Which of the crystals that contain platinum has the maximum zone-centre phonon frequency without LO shift I want?

My aim was a crystal with a maximum zone-centre phonon frequency without LO shift of 325.2 cm⁻¹, within 7.0 cm⁻¹, chosen from 10 crystals that contain platinum. I calculated each candidate's maximum zone-centre phonon frequency without LO shift in turn with PBEsol in VASP.

The table below lists the mean nearest-neighbour distance for every candidate, taken from earlier calculations.

```
candidate              mean nearest-neighbour distance (Å)
TaPt (CsCl type)                                     2.781
Cu2PtRh (P4/mmm)                                     2.551
SrPtSi3 (I4mm)                                       2.578
Al3Ni4Pt (Im-3m)                                     2.502
PdPt (P4/mmm)                                        2.750
VPtSi (half-Heusler)                                 2.494
CoPtSi (half-Heusler)                                2.395
ZnPt3 (Cu3Au type)                                   2.740
InPt3 (Cu3Au type)                                   2.824
GaPt (P2_13)                                         2.591
```

For crystals that contain platinum, earlier results show a clear tendency: a larger mean nearest-neighbour distance mostly comes with a lower maximum zone-centre phonon frequency without LO shift. I let this guide the choice.

I started with TaPt, which gives 35.0 cm⁻¹.

The result is below the target, so I picked CoPtSi, whose mean nearest-neighbour distance is smaller at 2.395 Å. It gives 391.0 cm⁻¹.

Fitting a straight line to the last two results suggests a mean nearest-neighbour distance of about 2.466 Å. The nearest remaining candidate, VPtSi with 2.494 Å, gives 291.9 cm⁻¹.

After three runs, the search ends without a match. Going by the results so far and the rule I used to steer the search, the crystal I was after should have a mean nearest-neighbour distance between 2.395 Å and 2.494 Å. Yet none of the candidates I had not tried falls in that range. The closest I came was VPtSi, at 291.9 cm⁻¹.